I searched for the biaxial strain in the (100) plane that gives VZn2Al (P4/mmm) a minimum optical phonon frequency of 180 cm⁻¹, accepting a deviation of 1 cm⁻¹. All runs used PET-MAD-S 1.6 with UPET. It should be said that the calculations are restricted to -3, -2, -1 and 0 %.

At 0 %, the calculation gives 167 cm⁻¹.

An extreme setting was used first, and the value it produced is too low. The remaining options are all on one side, so the next run is at -2 %, with the result 175 cm⁻¹.

A straight line through the last two runs reaches the target at about -3.2 %. The nearest available setting is -3 %, which gave 180 cm⁻¹.

This agrees with 180 cm⁻¹ within the tolerance, so no further runs are needed.